Screening single layers that contain selenium for a target minimum direct gap

The search covers 11 single layers that contain selenium for a minimum direct gap of 1.32 eV, within 0.04 eV. Each candidate is run separately with PBEsol in Quantum ESPRESSO.

Earlier calculations give the mean nearest-neighbour distance of each candidate:

```
candidate   mean nearest-neighbour distance (Å)
Bi2Te2Se                                 3.0371
Hf3SeS5                                  2.5663
Al2TeSe                                  2.5161
ZrSn2Se3S3                               2.5783
W2MoSe6                                  2.5191
Sc2CdSe4                                 2.5445
GaTlTeSe                                 2.6547
ZrTeSe                                   2.7373
HfSn2Se3S3                               2.5794
Pt2SeS3                                  2.3910
W2SeS3                                   2.4174
```

For single layers that contain selenium, earlier results suggest that the minimum direct gap is mostly smaller where the mean nearest-neighbour distance is larger, so the choice follows the mean nearest-neighbour distance. The first candidate, W2SeS3, gives 1.84 eV. To come down, the next choice is GaTlTeSe, whose mean nearest-neighbour distance of 2.6547 Å is larger. It gives 1.33 eV. The result meets the target of 1.32 eV, which ends the search with this crystal.